### Finding a chosen Debye temperature among crystals that contain ruthenium

Among 10 crystals that contain ruthenium, one is wanted with a Debye temperature of 294.16 K, give or take 7.00 K. The Debye temperature comes from PBEsol calculations in VASP, run for one candidate at a time. The volume per atom of each candidate comes from earlier calculations and is collected in the following table.

```
candidate   structure  volume per atom (Å³)
Ru4Si3Ge           R3                13.202
NbRu           P4/mmm                15.449
Ir3Ru      Cu3Au type                13.882
PtRu2       CdI2 type                13.927
Al4Ni3Ru        Im-3m                12.136
Al3Ru2         I4/mmm                13.464
In2Ru            Fddd                17.986
NiPtRu2          P3m1                13.170
RuSe2            Pnnm                17.972
RuSbAs         Pmn2_1                18.760
```

The choice here is guided by earlier results for crystals that contain ruthenium, where a larger volume per atom has mostly come with a lower Debye temperature.

The first candidate is Al4Ni3Ru, and its Debye temperature comes out as 504.69 K.

That is above the target. Next comes In2Ru, with a larger volume per atom of 17.986 Å³, and it gives 293.80 K.

That matches 294.16 K within the tolerance, so this crystal is the one sought, found after two runs.